This entry seeks the strain along [010] under uniaxial stress at which Ti3VO8 (Immm) has a uniaxial stress of 2.637 GPa. A deviation of 0.400 GPa is accepted. The runs use PBE in VASP. The permitted settings are -1, -0.5, +0.5 and +1 %. Runs at other settings are not possible.

At -0.5 % the result is -1.926 GPa.

It is known that more stretching needs more tensile stress. The value reached so far is too low. The next run therefore uses +0.5 %. Its result is 1.859 GPa.

More of the same change is needed. At +1 % the value is 3.668 GPa.

The settings +0.5 % and +1 % are neighbours among those available. The target of 2.637 GPa lies between their results. Neither result is within the tolerance. The closer of the two is +0.5 %, with 1.859 GPa. A straight line between the two results reaches the target at about +0.72 %.